**Selecting from crystals of space group P-4m2 that contain palladium by formation energy**

Using VASP with PBE, candidates from 9 crystals of space group P-4m2 that contain palladium are calculated one by one until one has a formation energy of -0.050 eV/atom within 0.010 eV/atom. From earlier calculations, each candidate has a known volume per atom:

| candidate | volume per atom (Å³) |
|---|---|
| MnCoCu3Pd3 | 13.587 |
| NiPd2IrGe2 | 14.915 |
| FeNi3Pd3Pt | 13.455 |
| MnCoNi3Pd3 | 13.078 |
| MnFeNi4Pd2 | 12.540 |
| Sc2Pd3Ru3C2 | 14.051 |
| Fe3Pd3Pt2 | 14.360 |
| NiPd2PtGe2 | 15.078 |
| NiPd2MoGe2 | 15.185 |

The choice is guided by earlier results for crystals of space group P-4m2 that contain palladium: where the volume per atom is larger, the formation energy is mostly lower. For FeNi3Pd3Pt, the first candidate, the formation energy is -0.036 eV/atom. With the value too high, MnCoCu3Pd3 is tried next for its larger volume per atom of 13.587 Å³. Result: -0.047 eV/atom. The search ends here, after two runs: this crystal meets the target, -0.050 eV/atom.